I was looking for one among 9 crystals of space group P3m1 with a basal-plane lattice thermal conductivity at 300 K of 5.6 W/(m K), to within 1.0 W/(m K). Each candidate was calculated in turn in VASP using r2SCAN.

The mean atomic mass of each candidate was already known and is listed below.

\begin{tabular}{lr}
\hline
candidate & mean atomic mass (u) \\
\hline
Ga2InSbAs2 & 88 \\
SrMg2AsP & 48 \\
AlGa2SbAs2 & 73 \\
MgZn2O3 & 34 \\
In2SbAs & 107 \\
MgHg2Te3 & 135 \\
AlIn2Sb3 & 104 \\
MgZnHgS3 & 64 \\
Mg2SeS & 40 \\
\hline
\end{tabular}

Earlier results for crystals of space group P3m1 showed that those with a higher mean atomic mass mostly had a lower basal-plane lattice thermal conductivity at 300 K, so I used that to guide the choice.

First I calculated Ga2InSbAs2. Its basal-plane lattice thermal conductivity at 300 K was 12.4 W/(m K).

The result was above the target, so the next candidate needed a higher mean atomic mass. I chose In2SbAs (107 u), which gave 12.3 W/(m K).

Too high, so I moved to a higher mean atomic mass and tried MgHg2Te3, whose mean atomic mass is 135 u. The result was 1.5 W/(m K).

After three runs, I stopped the search with nothing found. The target was 5.6 W/(m K). The results and the search rule put the wanted mean atomic mass between 107 u and 135 u, and no candidate left untried had a mean atomic mass there. The nearest we got was MgHg2Te3, with 1.5 W/(m K).